The task is to find the biaxial strain in the (0001) plane at which YAlN2 (P3m1) has a minimum direct gap of 3.208 eV, to within 0.030 eV. The calculations use G0W0@PBEsol in VASP. All structures had been relaxed beforehand with PBEsol. The choice of settings is limited to -1, 0, +1 and +2 %.

The search begins at +2 %, with a result of 3.011 eV.

The first result, taken at an end of the range, was too low. This leaves only one direction open. Running with 0 % gives 3.431 eV.

The last two runs define a line that meets the target near +1.1 %. Running at +1 %, the nearest setting, gives 3.224 eV.

This falls within the tolerance. The search is complete after three runs.

All runs from this section are collected in the following table in the order they were carried out.

| strain (%) | minimum direct gap (eV) |
|---|---|
| 2 | 3.011 |
| 0 | 3.431 |
| 1 | 3.224 |